Suppose we need the density of Ti2Mo2CN (I-4m2) to be 6.908 g/cm³, within 0.020 g/cm³. We find the pressure that achieves this by calculating with PET-OMat-S in UPET 0.3.1 at one setting after another. Runs were not possible at arbitrary settings. We could use 0, 3, 6 and 12 GPa and no others.

At 6 GPa, the starting point, the calculation yields 7.042 g/cm³.

The result so far is too high. Since pressure raises the density, the next setting should lie on the side that corrects this, so we ran 3 GPa, which gave 6.917 g/cm³. The value is within the tolerance, which completes the search after two runs.